This page records a search among 13 crystals of space group Pm for an effective hole mass of 0.29 mₑ (tolerance 0.05 mₑ). Each candidate was calculated individually with rev-vdW-DF2 as implemented in VASP 6.6.1. Earlier calculations provide the band gap for every candidate, as given in the following table.

| candidate | band gap (eV) |
|---|---|
| WSiAs2O8 | 2.1 |
| WSiP2O8 | 1.0 |
| AlB5P6 | 0.5 |
| Mo4Te3Se4S | 0.6 |
| Bi4SeS3Cl4 | 1.7 |
| WSiSb2O8 | 2.0 |
| WMo3Te5S3 | 0.7 |
| Ge7SnSe6S2 | 0.6 |
| Zn3SnS4 | 1.6 |
| Sn8TeSe5S2 | 0.5 |
| WMo3Te2S6 | 0.8 |
| Sn4TeSe3 | 0.4 |
| Mo2SeS3 | 0.8 |

The selection is guided by earlier results for crystals of space group Pm: in these, a larger band gap mostly goes with a larger effective hole mass.

For Ge7SnSe6S2, the first candidate, the calculated effective hole mass is 0.50 mₑ. As the result exceeds the target, the search moves to a smaller band gap. The next candidate, Sn4TeSe3 (0.4 eV), yields 0.29 mₑ. Since the value is within the tolerance, this crystal is identified as the one sought, and no further candidates need to be examined.